This search looks among 11 crystals that contain zinc for a band gap of 1.325 eV within 0.100 eV. Candidates are taken one by one, and each is calculated with LDA in GPAW 26.7.0. Before these calculations, all structures were relaxed with a different method, PBEsol. For all candidates, the mean atomic mass is known in advance:

| candidate | mean atomic mass (u) |
|---|---|
| ZnPb2Te2S (P-3m1) | 127.8 |
| Zn2CdAg (Heusler) | 87.8 |
| ZnHgAsBr (R3m) | 105.2 |
| LiZnPS4 (I-4) | 33.1 |
| ZnBeHgTe3 (P3m1) | 109.6 |
| MgZnW2O8 (P2) | 48.8 |
| Zn13Co (C2/m) | 64.9 |
| Zn2CdS3 (P3m1) | 56.6 |
| Mg2Zn3CdS6 (P31m) | 45.8 |
| NaZnSb (P4/nmm) | 70.0 |
| ZnGeN2 (I-42d) | 41.5 |

For crystals that contain zinc, earlier results suggest that the band gap is mostly smaller where the mean atomic mass is higher. We use this as a guide.

1. ZnBeHgTe3 is the first candidate. Its result is 0.409 eV.
2. Because the last result is too low, the next choice is Zn2CdAg, a crystal with a lower mean atomic mass (87.8 u). It gives 0.000 eV.
3. Zn2CdAg does not follow the rule of thumb, since its result lies further from the target. So the mean atomic mass is not all that counts, and the search continues. Since the result is below the target, the next candidate should have a lower mean atomic mass. We choose MgZnW2O8 (48.8 u), which gives 3.027 eV.
4. We next take NaZnSb, whose mean atomic mass of 70.0 u is closest to the linear estimate of 70.7 u from the last two results. It gives 0.000 eV.
5. A linear estimate from the last two results places the target near a mean atomic mass of 60.7 u. The nearest remaining candidate is Zn2CdS3 (56.6 u), which yields 1.276 eV.

That is within the tolerance, so the search ends with this crystal.